This page tracks a search: what pressure brings the lattice parameter a of GaAlP2 (P3m1) to 3.80 Å, to within 0.01 Å? The calculations use r2SCAN in VASP 6.6.1. The workflow accepts only 0, 2, 4, 6 and 8 GPa as settings, so the answer has to come from this list.

Our first run uses 0 GPa and returns 3.85 Å. With the value too high, we turn to 4 GPa, because pressure usually shortens the lattice parameters. This run gives 3.80 Å. That is close enough to the target of 3.80 Å, and the search ends.